Biaxial strain in the (0001) plane as a handle on the in-plane stress of LiZr4N4Cl4 (R-3m)

Here's a search for the biaxial strain in the (0001) plane at which LiZr4N4Cl4 (R-3m) has an in-plane stress of -3.3 GPa (tolerance 0.4 GPa). All runs are PBE+D3(BJ), done in VASP. Only -1.5, -0.75, +0.75 and +1.5 % are available as settings for the runs, so intermediate values can't be checked directly.

Starting at -0.75 %, the result is -2.0 GPa.

The value so far is too high. Since more stretching needs more tensile stress, the next setting to try is -1.5 %, which gave -4.1 GPa.

That's where the search stops, with no setting inside the tolerance. The target, -3.3 GPa, lies between what -1.5 % and -0.75 % give, and those two are neighbours. -1.5 % is the closer of the pair at -4.1 GPa, and linear interpolation puts the crossing near -1.21 %.